Finding the strain along [11-20] under uniaxial stress at which SiC (R-3m) reaches a target volume per atom

The question here is at which strain along [11-20] under uniaxial stress the volume per atom of SiC (R-3m) reaches 10.97 Å³, within 0.01 Å³. Calculations with AM05 in SIESTA 5.4.2 are used to answer it. Only the settings -1.6, -0.8, 0, +0.8 and +1.6 % were available for the runs.

At +1.6 %, the first run yields 11.17 Å³. It is known that stretching a crystal usually gives it more volume. With the present value too high, the next run therefore uses 0 %, which yields 11.04 Å³. Drawing a straight line through the last two results puts the target at about -0.86 %, so the next run is at -0.8 %, the nearest setting available. It gives 10.97 Å³. With this value inside the tolerance, the search is complete after three runs.

The table below lists all runs described above, in the order in which they were carried out.

```
strain (%)	volume per atom (Å³)
1.6	11.17
0	11.04
-0.8	10.97
```